## Searching crystals of four elements for a target maximum zone-centre phonon frequency without LO shift

We want to find, among 13 crystals of four elements, one with a maximum zone-centre phonon frequency without LO shift of 353.73 cm⁻¹ give or take 30.00 cm⁻¹. Each candidate is calculated in turn using the unnamed plane-wave code with PBE.

Here is the volume per atom for each candidate, as found in earlier calculations.

```
candidate    structure  volume per atom (Å³)
Li3AgBrCl3        I4mm                  20.4
NiCu3Au2Sn2         Pm                  16.0
NaCa2Nb3O10     P4/mmm                  14.4
CsCuAuBr3         Ama2                  34.7
GaIn2Sb2N         P3m1                  27.0
GaCuSeS             Cc                  20.8
AlIn4Sb3N2         R3m                  26.3
RbNaH2O2            Pm                  17.3
Li2PbSb2O7      I4/mmm                  12.4
Ca4BiAsO          I4mm                  25.3
Li2TaVO6            R3                  10.3
La2Al2InSb        Imm2                  27.3
CoAuSe2C2           Pc                  13.8
```

The search draws on a trend seen in earlier results for crystals of four elements: a larger volume per atom mostly comes with a lower maximum zone-centre phonon frequency without LO shift. The first candidate is Li2PbSb2O7, and its maximum zone-centre phonon frequency without LO shift comes out at 689.49 cm⁻¹. The result is above the target. Next is NaCa2Nb3O10, whose volume per atom is larger at 14.4 Å³, and it comes out at 906.43 cm⁻¹. This did not go as the rule of thumb suggested: NaCa2Nb3O10 took us further from the target, so there is more to it than the volume per atom. We need to come down, so we try RbNaH2O2, whose volume per atom of 17.3 Å³ is larger. The calculation gives 3725.42 cm⁻¹. With RbNaH2O2, the result moved away from the target. The volume per atom is a useful guide here, but not a complete one. We need to come down, so we try CsCuAuBr3, whose volume per atom of 34.7 Å³ is larger. The calculation gives 209.05 cm⁻¹. That is too low, so we move to a crystal with a smaller volume per atom: GaIn2Sb2N, at 27.0 Å³. It gives 473.67 cm⁻¹. Too high, so we pick a candidate with a larger volume per atom. La2Al2InSb has 27.3 Å³ and gives 333.60 cm⁻¹. Since the value is within the tolerance, this is the crystal the search was meant to find.